## Finding the biaxial strain in the (001) plane that gives ZrHfO4 (P-4m2) a chosen band gap

This section searches for the biaxial strain in the (001) plane that brings the band gap of ZrHfO4 (P-4m2) to 4.00 eV, to within 0.03 eV, using PBE calculations in VASP. Runs are possible at -1.2, 0, +1.2 and +2.4 %, and not at any setting in between.

The search starts at 0 %, with a result of 4.26 eV. This lies above the target. To see which way the value moves, a second run is made at -1.2 %, which gives 4.35 eV. Drawing a straight line through the two latest points puts the target at roughly +3.5 %. At +2.4 %, the nearest available setting, the result is 3.79 eV. Following a straight line through the last two runs, the target lies near +1.0 %. The next run uses +1.2 %, the nearest setting, and gives 4.02 eV. The result lies within the tolerance, and the search stops here.

The runs described so far are gathered below, listed in the order in which they were performed.

```
strain (%),band gap (eV)
0,4.26
-1.2,4.35
2.4,3.79
1.2,4.02
```